### The biaxial strain in the (001) plane that gives PtS (P4_2/mmc) a chosen in-plane stress

At which biaxial strain in the (001) plane does PtS (P4_2/mmc) have an in-plane stress of -2.674 GPa, to within 0.300 GPa? We address this with rSCAN calculations in VASP 6.6.1. Calculations could be carried out at -1.5, -0.75, +0.75 and +1.5 % and at no other settings.

We begin at +1.5 %. The result is 2.527 GPa. The result so far is too high. It is known that more stretching needs more tensile stress. The next run therefore uses +0.75 %. It gives 1.273 GPa. A straight line through the last two runs reaches the target at about -1.61 %. The nearest available setting is -1.5 %. It gives -2.629 GPa. The result falls within the tolerance. In total, the search took three runs.